# Target maximum zone-centre vibration frequency of TiO2 (Fd-3m) and the share of Ti replaced by Ge that yields it

Calculations with PBEsol in VASP 6.6.1 determine at which share of Ti replaced by Ge the maximum zone-centre vibration frequency of TiO2 (Fd-3m) comes to 1042.9 cm⁻¹ within 7.0 cm⁻¹. The available settings are limited to 0, 25, 50, 75 and 100 %.

We start at 0 % and obtain 997.3 cm⁻¹.

The result at the extreme setting lies below the target, which leaves settings on a single side. Of these, 50 % is the next to run, and it returns 1030.3 cm⁻¹.

A straight line through the last two runs reaches the target at about 69 %. The nearest available setting is 75 %, which gives 1066.2 cm⁻¹.

Between 50 % and 75 %, two adjacent settings, the result passes the target of 1042.9 cm⁻¹, but neither run lands within the tolerance. We report 50 % as the closest, with 1030.3 cm⁻¹. Linear interpolation places the target at about 59 %.